Finding the biaxial strain in its plane that gives NiCl2 (single layer) a wanted maximum zone-centre phonon frequency without LO shift

We want the maximum zone-centre phonon frequency without LO shift of NiCl2 (single layer) to come to 275.24 cm⁻¹, within 1.00 cm⁻¹, by changing the biaxial strain in its plane. Calculations with PBE in SIESTA show when it does. Keep in mind that runs can be done at -1.2, 0, +1.2 and +2.4 % and nowhere in between.

Start with 0 %: the result is 269.17 cm⁻¹. Too low. To learn which way to move, we run a second time at +2.4 % and get 253.61 cm⁻¹. Draw a straight line through the last two results: it hits the target near -0.9 %. The nearest setting we can use is -1.2 %, and it gives 274.60 cm⁻¹. This meets the target of 275.24 cm⁻¹: -1.2 % gives 274.60 cm⁻¹, and the search ends after three runs.